Problem: at which biaxial strain in the (001) plane does the strain normal to the plane of KLaTiO4 (P4/nmm) reach 1.50 %, to within 0.20 %? We answer this with PBEsol calculations in VASP 6.6.1. Keep in mind that calculations are available only at -1.6, -0.8, +0.8 and +1.6 %, so the answer has to be one of these settings.

At -0.8 %, the first calculation yields 0.95 %.

So far the result is too low. Recall that a crystal that is stretched in a plane usually gets thinner across it. Following that, we try -1.6 % next and obtain 1.97 %. Neither -1.6 % nor -0.8 % gives a result within the tolerance, although the target of 1.50 % lies between them and they are adjacent settings. The closest result is the one for -1.6 %, namely 1.97 %. A straight-line estimate between the two places the target at about -1.23 %.